To find a crystal among 12 crystals of space group Amm2 that contain silicon with a density of 4.826 g/cm³ (within 0.200 g/cm³), candidates were calculated one after another at the PBE level using the unnamed plane-wave code.

The mean atomic mass of each candidate, which was already known, is listed in the following table.

```
candidate   mean atomic mass (u)
Si5Sn                       43.2
CrWSi2Ge2                   72.9
TaWSi2Ge2                   94.4
GdScSi2                     64.6
TiNbSi4                     42.2
TiWSi2Ge2                   72.2
ZrMoSi2Ge2                  64.8
Ti3WSi8                     46.0
VWSi2Ge2                    72.7
SiSn3C4                     54.0
NbWSi2Ge2                   79.7
Si5Ge                       35.5
```

Since earlier results for crystals of space group Amm2 that contain silicon show that a higher mean atomic mass mostly goes with a higher density, the candidates are chosen with this in mind.

We began with Si5Ge, whose density comes out as 2.819 g/cm³.

As the result is too low, SiSn3C4 was taken next because of its higher mean atomic mass, 54.0 u, and it gives 6.051 g/cm³.

A linear estimate from the last two results places the target near a mean atomic mass of 47.0 u. The closest remaining candidate is Ti3WSi8, with 46.0 u. It gives 5.343 g/cm³.

On a linear estimate from the two most recent results, the target corresponds to a mean atomic mass near 40.2 u. The closest remaining candidate is TiNbSi4, at 42.2 u. Its result is 4.767 g/cm³.

After four runs, TiNbSi4 yields 4.767 g/cm³, which satisfies the target.